Calculations with MACE-MPA-0+D3(BJ) in MACE were performed for one candidate at a time, to identify which of 9 crystals that contain aluminium has a volume per atom of 10.43 Å³ within 0.60 Å³. Known values of the mean atomic mass for the candidates are as follows.

| candidate | mean atomic mass (u) |
|---|---|
| BaAl2SnO6 (I-42m) | 40.6 |
| ZnAl2GeO6 (P-3m1) | 28.8 |
| Al2Ga4AsP5 (Pmm2) | 46.9 |
| GaAlAs2 (Pmn2_1) | 61.6 |
| AlGaBN3 (Cm) | 24.9 |
| Sc3AlGaN5 (I4mm) | 30.2 |
| Al3In3Sb3As2P (Cm) | 81.0 |
| Al3GaIn4Se4S4 (Pm) | 65.9 |
| Al2Ga9InSe3S9 (P31m) | 55.1 |

The choice of candidates relied on earlier results for crystals that contain aluminium, in which the volume per atom is mostly larger where the mean atomic mass is higher. The first candidate is Al2Ga4AsP5, with a volume per atom of 20.64 Å³. This is above the target, so a crystal with a lower mean atomic mass was chosen next: AlGaBN3, whose mean atomic mass is 24.9 u. It gives 9.20 Å³. A straight line through the last two results puts the target at a mean atomic mass of about 27.3 u. Of the remaining candidates, ZnAl2GeO6 (28.8 u) comes nearest and gives 10.37 Å³. This crystal meets the criterion, and the search stops here.